Which biaxial strain in the (0001) plane gives ReW3Se4S4 (P3m1) the density we want?

For ReW3Se4S4 (P3m1), which biaxial strain in the (0001) plane gives a density of 9.14 g/cm³, within 0.03 g/cm³? I find out by running PBE+D3(BJ) calculations in GPAW 26.7.0. You can choose among -2, -1, 0, +1 and +2 %, since these are the settings at which runs can be done.

Starting at 0 %, I obtain 8.88 g/cm³. The value so far is too low. Since stretching a crystal usually lowers its density, I know which side to search on, and I try -1 % next. It gives 9.01 g/cm³. According to a linear estimate from the last two runs, about -2.0 % should hit the target. The nearest available choice is -2 %. It yields 9.14 g/cm³. This is within the tolerance of the target, so I stop here after three runs.